The target is a lattice parameter a of 5.6545 Å for GaAs (zinc blende), with a tolerance of 0.0040 Å. We vary the pressure and calculate each setting with WC in SIESTA. Keep in mind that calculations can be run only at 0, 1, 2 and 3 GPa, so the answer has to be one of these settings.

Our starting point is 0 GPa, which gives 5.7054 Å.

The result so far is too high, and pressure usually shortens the lattice parameters. On that basis the search continues with 1 GPa, which returns 5.6784 Å.

Following a straight line through the last two runs leads to roughly 1.9 GPa. The closest available setting, 2 GPa, yields 5.6526 Å.

This is within the tolerance, so the search ends here.